Search for the strain along [110] under uniaxial stress that brings the uniaxial stress of Zr2CuAgSi4 (P-4m2) to -1.183 GPa, within 0.200 GPa, using PET-OMat-S calculations in UPET 0.3.1. The available settings are -1, -0.5, +0.5 and +1 %. No runs are possible between or beyond them.

Starting at +0.5 % gives 1.123 GPa. As the value is too high and more stretching needs more tensile stress, the search moves to -0.5 %. This gives -1.123 GPa. -1.123 GPa at -0.5 % meets the target of -1.183 GPa. Done in two runs.